The aim of this search is to find the biaxial strain in its plane at which the ionisation energy of P (single layer) reaches 5.06 eV, within 0.01 eV. Each setting is checked by a calculation with vdW-DF-C09 in SIESTA. No runs can be made between the listed settings, which are -1.6, -0.8, 0, +0.8 and +1.6 %.

A first calculation at 0 % yields 4.99 eV.

As the result is too low and the direction of change is not yet known, the workflow tries +0.8 % next and obtains 5.03 eV.

Drawing a straight line through the two most recent results puts the target near +1.40 %, so the next run uses the closest available setting, +1.6 %, and obtains 5.06 eV.

The result is within the tolerance, so the workflow accepts it and stops the search.